## Finding the pressure at which Ba2SrO3 (Cmcm) reaches a target lattice parameter a

I looked for the pressure that brings the lattice parameter a of Ba2SrO3 (Cmcm) to 11.143 Å, within 0.010 Å, using r2SCAN in the unnamed plane-wave code and trying one setting after another. Bear in mind that the calculations can be set up at 0, 1.5, 3, 4.5 and 6 GPa and at no other settings.

My starting point was 0 GPa, and the result there was 11.213 Å. The value so far was too high, and since pressure usually shortens the lattice parameters, the next setting had to lie on the side that corrects this. I chose 1.5 GPa, which gave 11.143 Å. Since this lies within the tolerance, the search was complete after two runs.